Matching a desired lattice parameter a within crystals of space group P4_2/mnm that contain oxygen

This study searches 11 crystals of space group P4_2/mnm that contain oxygen for a lattice parameter a of 4.9390 Å within 0.0300 Å. Each candidate is evaluated in turn with PBEsol as implemented in GPAW 26.7.0. Known values of the mean atomic mass for all candidates are summarised as follows.

\begin{tabular}{lr}
\hline
candidate & mean atomic mass (u) \\
\hline
WO2 & 71.95 \\
SnO2 & 50.24 \\
Nb2CoO6 & 37.86 \\
SiO2 & 20.03 \\
CoP2O6 & 24.10 \\
SbO2 & 51.25 \\
AsO2 & 35.64 \\
GeO2 & 34.88 \\
BiO2 & 80.33 \\
Ta2CdO6 & 63.37 \\
VO2 & 27.65 \\
\hline
\end{tabular}

Earlier results for crystals of space group P4_2/mnm that contain oxygen indicate that those with a higher mean atomic mass mostly also have a larger lattice parameter a, and this trend guides the choice of candidates. GeO2 is calculated first and gives 4.4351 Å. The result is below the target, so WO2, with a higher mean atomic mass of 71.95 u, is calculated next and gives 4.9555 Å. This crystal therefore meets the criterion of 4.9390 Å, and the search concludes after two runs.